Let me now determine at which strain along [001] under uniaxial stress the minimum direct gap of Zn5Te2Se3 (Imm2) equals 1.309 eV to within 0.006 eV. I calculate it with r2SCAN+D4, running VASP. I should add that the structures themselves were relaxed earlier with r2SCAN, not with the method used for these values. The runs I have available cover -1, 0, +1 and +2 % and nothing in between.

Starting at 0 %, I find 1.342 eV. The result lies above the target, and a second run is needed to find the direction. At +2 % it comes out at 1.262 eV. If the value changed linearly, the target would be reached at about +0.8 %. The closest available setting is +1 %. It gives 1.305 eV. This is close enough to the target of 1.309 eV, and the search ends after three runs.